Using LDA in Elk 10.4.9, I calculate the band gap of 11 crystals of space group P6_3mc that contain sulfur one by one until one comes to 0.758 eV, within 0.030 eV. I took crystal structures that had already been relaxed with PBE+D3(BJ). The following table gives the known mean atomic mass of every candidate.

| candidate | mean atomic mass (u) |
|---|---|
| MoTeS | 85 |
| SnS2 | 61 |
| ReSeS | 99 |
| SnSeS | 77 |
| WSeS | 98 |
| GaInS2 | 62 |
| ReTeS | 115 |
| MoSeS | 69 |
| WTeS | 114 |
| In2SeS | 85 |
| HfS2 | 81 |

I choose the candidates using a trend from earlier results: among crystals of space group P6_3mc that contain sulfur, the band gap is mostly smaller where the mean atomic mass is higher.

1. My first calculation is for MoSeS, which gives 0.613 eV.
2. Too low. The next candidate should have a lower mean atomic mass, so I pick SnS2 (61 u), which gives 0.870 eV.
3. A straight line through the last two results puts the target at a mean atomic mass of about 64 u. Of the candidates left, GaInS2 comes nearest (62 u), and it gives 0.748 eV.

This is the crystal I was after, which ends the search.